### Screening of crystals of two elements for a given volume per atom

Which of 10 crystals of two elements has a volume per atom of 20.18 Å³, within 0.50 Å³? Volume per atom is calculated for one candidate at a time with BLYP+D4 in VASP. Mean atomic mass of the candidates, known in advance:

```
candidate             mean atomic mass (u)
GaN (rock salt)                       41.9
Cu3Au (Cu3Au type)                    96.9
Li2Se (antifluorite)                  31.0
GaN (zinc blende)                     41.9
BP (zinc blende)                      20.9
SrO (rock salt)                       51.8
MgTe (wurtzite)                       76.0
ZnSe (zinc blende)                    72.2
CuO (C2/c)                            39.8
TaSe2 (CdI2 type)                    113.0
```

In earlier results for crystals of two elements, mean atomic mass and volume per atom mostly rise together: a higher mean atomic mass means a larger volume per atom. This informs which candidate is tried.

The first candidate is GaN (rock salt). Its volume per atom is 9.47 Å³. This is too low, so a crystal with a higher mean atomic mass is next: MgTe, with 76.0 u. It gives 33.09 Å³. Fitting a straight line to the last two points gives a mean atomic mass of about 57.4 u. SrO, at 51.8 u, is the nearest match left. It yields 17.55 Å³. Below target. A candidate with a higher mean atomic mass is taken: ZnSe, mean atomic mass = 72.2 u, giving 23.10 Å³. Status: no match. Expected mean atomic mass range, from the results so far and the search rule: 51.8 u to 72.2 u. Untried candidates in that range: none. Closest result: SrO, with 17.55 Å³.